**Search for the biaxial strain in the (0001) plane at which ScTaMn4 (P-6m2) reaches a set mean nearest-neighbour distance**

I want to find the biaxial strain in the (0001) plane at which ScTaMn4 (P-6m2) has a mean nearest-neighbour distance of 2.5011 Å, within 0.0005 Å. For this, I run PBEsol calculations in VASP 6.6.1. The protocol allows runs at 0, +0.8, +1.6 and +2.4 % and at no other settings.

My first calculation is at +0.8 %, with a result of 2.4985 Å. The result so far is too low. Since stretching a crystal usually moves its atoms apart, I move to +1.6 %, which gives 2.5012 Å. With this the target is met, and I close the search after two runs.